## Tuning the mean nearest-neighbour distance of Ta2Zn4O9 (P-3c1) by adjusting the biaxial strain in the (0001) plane

The question here is at which biaxial strain in the (0001) plane the mean nearest-neighbour distance of Ta2Zn4O9 (P-3c1) reaches 1.944 Å, within 0.001 Å. We answer it with r2SCAN calculations in VASP 6.6.1. We were able to run the calculations at -1.5, -1, -0.5 and 0 %, and at no other settings.

At 0 %, the starting point, the result is 1.953 Å.

Because stretching a crystal usually moves its atoms apart, a result that is too high tells us which side of the range to try next. We therefore choose -1 % and obtain 1.947 Å.

A straight line through the last two runs reaches the target at about -1.50 %. The nearest available setting is -1.5 %, which gives 1.944 Å.

Since this matches the target of 1.944 Å within the tolerance, no further runs are needed.

For reference, every run from the preceding steps is collected here in chronological order.

| strain (%) | mean nearest-neighbour distance (Å) |
|---|---|
| 0 | 1.953 |
| -1 | 1.947 |
| -1.5 | 1.944 |